**A search of crystals that contain zirconium for a prescribed band gap**

The aim is to identify, among 10 crystals that contain zirconium, a crystal with a band gap within 0.04 eV of 1.34 eV. The band gap is obtained with LAK in VASP 6.6.1 for a single candidate at a time. These calculations start from structures that had been relaxed with r2SCAN+D3(BJ). The mean atomic mass is already known for each candidate and is listed below:

\begin{tabular}{lrr}
\hline
candidate & structure & mean atomic mass (u) \\
\hline
ZrPtSn2Se8 & P2/m & 96.3 \\
ZrSe2 & P4\_2/nmc & 83.1 \\
ZrTeS2 & Pm & 70.7 \\
ZrHfSnTe6 & P3m1 & 128.2 \\
ZrSe2 & CdI2 type & 83.1 \\
ZrS2 & CdI2 type & 51.8 \\
ZrTe3 & P2\_1/m & 118.5 \\
ZrTaSnSe6 & P3m1 & 96.1 \\
ZrSeS & C2/m & 67.4 \\
ZrPtAs2Cl2 & P2/m & 84.5 \\
\hline
\end{tabular}

The choice follows a trend seen in earlier results for crystals that contain zirconium, in which a higher mean atomic mass mostly goes with a smaller band gap. The first calculation concerns ZrPtSn2Se8, and the result is 0.70 eV. A lower mean atomic mass is called for, as the last value was too low. For ZrTeS2, with a mean atomic mass of 70.7 u, the calculation gives 0.00 eV. Against the expected tendency, ZrTeS2 lies further from the target. Evidently the mean atomic mass does not determine the result alone. The search proceeds. Being too low, this result points to a crystal with a lower mean atomic mass. The choice falls on ZrS2 (51.8 u), which yields 1.35 eV. This value agrees with the target of 1.34 eV within the tolerance, so this crystal is the one sought.